Which of 13 crystals of 5 elements has a formation energy of −2.390 eV/atom, within 0.080 eV/atom? Candidates were calculated one at a time with PBEsol in VASP 6.6.1.

The table below lists the volume per atom of each candidate, taken from earlier calculations.

| candidate | structure | volume per atom (Å³) |
|---|---|---|
| Zr2Ta2PC2N | P4/mmm | 12.8 |
| CaLaAgTeO6 | F-43m | 13.8 |
| BaSrHfSnO6 | P4_2/mmc | 13.9 |
| SrMgHfPbO6 | Pmm2 | 14.5 |
| Rb2InAgBrCl5 | I4mm | 28.1 |
| Cs2SnPbBr3Cl3 | Cmmm | 37.0 |
| RbK2Ti3P3Br6 | P-62m | 28.1 |
| BaMgWMoO8 | I-4 | 13.6 |
| Sr3Ca3ZnAu2Hg | Amm2 | 30.0 |
| BaSrHfTiO6 | F-43m | 13.1 |
| K4Na4AsPCl2 | Pm | 28.8 |
| SrCaHfIrO6 | I-4 | 12.4 |
| K2InTlSe2O2 | Pmm2 | 26.3 |

The choice was guided by earlier results for crystals of 5 elements, in which a larger volume per atom mostly went with a higher formation energy. The first candidate was RbK2Ti3P3Br6, with a formation energy of −1.086 eV/atom. The result was too high. Next came SrMgHfPbO6, with a smaller volume per atom of 14.5 Å³, which gave −2.359 eV/atom. That result was within the tolerance, and the search among the crystals ended with this one.